Task: find the biaxial strain in the (001) plane at which Lu4CoSn8 (Pmm2) has a density of 8.95 g/cm³ (tolerance 0.01 g/cm³). Calculations are run with MACE-MPA-0 in MACE. Only the settings -0.5, 0, +0.5 and +1 % are available for calculation.

The first run is made at 0 %. Result: 9.03 g/cm³. The value so far is too high. Since stretching a crystal usually lowers its density, the next setting was taken on the side this indicates: +1 %, which gave 8.95 g/cm³. This meets the target of 8.95 g/cm³ within the tolerance. No further runs were made.